The goal is a formation energy of -1.442 eV/atom, within 0.100 eV/atom, among 11 crystals of three elements. We calculate candidates one by one with WC in SIESTA. For each candidate, we already know the volume per atom from previous calculations. The table collects these values.

| candidate | structure | volume per atom (Å³) |
|---|---|---|
| NiCuSn | P3m1 | 16.2 |
| LiBiO2 | R-3m | 13.5 |
| SnPF | P-6m2 | 16.4 |
| HfPt4Si3 | Pm | 16.2 |
| LuTaO4 | P2/c | 11.7 |
| CsNaSe | P4/nmm | 35.8 |
| Hf3Si3N8 | Pm | 13.4 |
| AuPdSn8 | C222 | 24.7 |
| Mg3CdF8 | C2/m | 12.2 |
| TaPO5 | P4/nmm | 11.8 |
| HfNb2N3 | P2/m | 10.9 |

Among crystals of three elements, a larger volume per atom mostly goes with a higher formation energy, according to earlier results. This guides which candidate we try.

First comes HfPt4Si3, with a result of -0.729 eV/atom. The result is too high. Next comes TaPO5, whose volume per atom is smaller at 11.8 Å³, and it yields -2.596 eV/atom. Fitting a straight line to the last two results gives about 14.5 Å³ for the volume per atom. The closest candidate left is LiBiO2 (13.5 Å³), which yields -1.400 eV/atom. This crystal meets the target of -1.442 eV/atom, so the search ends after three runs.